Calculations with PET-OMat-S in UPET were used to determine the biaxial strain in the (001) plane at which ZrTi7N8 (C2/m) attains an in-plane stress of 4.162 GPa, within 0.500 GPa. Only the settings -1, -0.5, +0.5 and +1 % are accessible in the present set of runs.

We started at -1 %, which gives -4.782 GPa.

At this stage the result was too low. It is known that more stretching needs more tensile stress, so +0.5 % was chosen next, giving 2.258 GPa.

The linear estimate from the last two runs is about +0.91 %. Choosing the nearest setting, +1 %, gives 4.509 GPa.

This lies within the tolerance, and the search for 4.162 GPa ended after three runs.